For Cd6TeSe2S3 (P4/mmm), I searched for the pressure that gives a lattice parameter a of 3.9638 Å within 0.0070 Å, using calculations with PBE in VASP 6.6.1. The settings available to me were 0, 2, 4, 6 and 8 GPa, and no others.

I began with a run at 0 GPa, which gave 4.0343 Å. Because pressure usually shortens the lattice parameters, and my value was too high, I tried 4 GPa next and obtained 3.9604 Å. That is close enough to the target of 3.9638 Å, and the search ended after two runs.